**Finding a crystal with a specified band gap among crystals that contain magnesium**

A band gap of 2.45 eV, with a tolerance of 0.20 eV, is to be found among 11 crystals that contain magnesium. Each candidate is calculated separately with r2SCAN in the unnamed plane-wave code. The structures used were not relaxed with the present method but had been relaxed earlier with PBE. For each candidate, the mean atomic mass is already available:

<table>
<tr><th>candidate</th><th>structure</th><th>mean atomic mass (u)</th></tr>
<tr><td>MgIn5</td><td>P-62m</td><td>99.73</td></tr>
<tr><td>Mg4Bi2O9</td><td>P-3c1</td><td>43.94</td></tr>
<tr><td>Mg2TiSiO6</td><td>R3</td><td>22.06</td></tr>
<tr><td>MgZn3O4</td><td>Cm</td><td>35.56</td></tr>
<tr><td>Sr2MgWO6</td><td>Fm-3m</td><td>47.94</td></tr>
<tr><td>Mg6ZnS7</td><td>R-3m</td><td>31.12</td></tr>
<tr><td>Mg4ZnO5</td><td>R-3m</td><td>24.26</td></tr>
<tr><td>Mg2ZnCuO4</td><td>Amm2</td><td>30.19</td></tr>
<tr><td>MgZnO2</td><td>Pmn2_1</td><td>30.42</td></tr>
<tr><td>Mg4HgO5</td><td>R-3m</td><td>37.78</td></tr>
<tr><td>Mg4CdO5</td><td>R-3m</td><td>28.96</td></tr>
</table>

Previous results on crystals that contain magnesium were used as a guide. For these, a higher mean atomic mass has mostly been accompanied by a smaller band gap.

Starting with Mg4CdO5, a value of 2.90 eV is found.

Too high a value is obtained, so the search moves to a higher mean atomic mass. MgZn3O4, at 35.56 u, gives 1.68 eV.

A straight line through the last two results puts the target at a mean atomic mass of about 31.39 u. Of the remaining candidates, Mg6ZnS7 comes nearest (31.12 u), and it gives 2.40 eV.

This crystal is thus the one that was sought, found after three runs.